## Na4SnS4 (P-42_1c): thickness of a film with (001) faces required for a target electron affinity

We seek the thickness of a film with (001) faces at which the electron affinity of Na4SnS4 (P-42_1c) reaches 3.826 eV within 0.002 eV, using calculations with PBE in GPAW 26.7.0. Calculations are available only at 3.5, 7, 10.5 and 14 Å.

At 14 Å, the first run yields 3.862 eV. With the first run at an end of the range and its value too high, the remaining candidates all lie on one side. 10.5 Å comes next and yields 3.825 eV. This meets the target within tolerance, which ends the search.